# Finding the pressure that gives TaSiSnC (Pmm2) the wanted change in volume per atom

This memo describes a search for the pressure at which TaSiSnC (Pmm2) has a change in volume per atom of -5.8 %, within 0.3 %. Each run is a calculation with r2SCAN in GPAW. Calculations can be run only at the following settings: 2.5, 5, 7.5 and 10 GPa.

The search begins at 2.5 GPa. The result is -1.9 %. The starting setting sat at the edge of what is available, and the value it produced is too high. That leaves only settings on one side. Running 5 GPa next gives -3.6 %. Drawing a straight line through the last two results gives about 8.2 GPa for the target. The closest setting that can be run is 7.5 GPa. It gives -5.2 %. Going the same way, further than before, the run at 10 GPa gives -6.7 %. No available setting meets the tolerance. The target of -5.8 % lies between the results for the neighbouring settings 7.5 GPa and 10 GPa, but neither result is close enough. The nearer one is 7.5 GPa, at -5.2 %. A straight line between the two results reaches -5.8 % at about 8.5 GPa.